# Selecting crystals that contain tin by their band gap

We looked for a band gap of 3.35 eV, within 0.10 eV, among 14 crystals that contain tin. One candidate at a time was calculated with mBJ in VASP. The calculations used structures that had previously been relaxed with PBE.

For all candidates, the mean atomic mass is known in advance, as listed below.

| candidate | mean atomic mass (u) |
|---|---|
| ZnSn2PbO6 (Cm) | 60.60 |
| Ca2TiSnO6 (Pmm2) | 34.27 |
| GeSnTe2 (R-3m) | 111.63 |
| SnSO (P2_13) | 55.59 |
| SnSiO4 (P2_1/c) | 35.13 |
| Sr2SnPbO6 (I4/m) | 59.71 |
| Si2GeSn3S12 (P1) | 48.31 |
| SrSnF4 (P2_1) | 47.05 |
| Mg4SiGe2SnN8 (P1) | 31.33 |
| Si6GeSn (Amm2) | 44.98 |
| Zn2SiSnO6 (R3) | 37.35 |
| SnO2 (P3_221) | 50.24 |
| SiGeSn2O8 (Pm) | 38.84 |
| ZnSnAsP (I2_12_12_1) | 72.50 |

Among crystals that contain tin, a higher mean atomic mass mostly goes with a smaller band gap, according to earlier results. We use this to guide the search. We started with Si6GeSn, which gave 0.48 eV. Since the value was below the target, we chose a crystal with a lower mean atomic mass. The choice was Mg4SiGe2SnN8, at 31.33 u, which gave 3.71 eV. A straight line through the last two results puts the target at a mean atomic mass of about 32.85 u. Of the remaining candidates, Ca2TiSnO6 comes nearest, at 34.27 u, and it gave 3.82 eV. With Ca2TiSnO6, the result moved away from the target. This shows that the mean atomic mass is not the whole story. To lower the result, the next candidate needed a higher mean atomic mass. SiGeSn2O8, with 38.84 u, gave 2.75 eV. With the result below the target, we turned to SnSiO4, whose mean atomic mass of 35.13 u is lower. It yielded 3.33 eV. It is therefore the crystal that was looked for. The search required five runs.